At which biaxial strain in the (001) plane does the minimum direct gap of KLaTi2O6 (I-42m) come to 1.65 eV, within 0.01 eV? This is answered with calculations in CP2K 2026.2, using LDA. Before these calculations, the structures were relaxed with another method. That method was PBE. We can run calculations at the following settings only: -0.8, 0, +0.8 and +1.6 %.

A first calculation at +0.8 % yields 1.71 eV. The result is above the target. A single run gives no direction. So a second run follows at +1.6 %, and it gives 1.66 eV. That meets the target of 1.65 eV. No further runs are needed.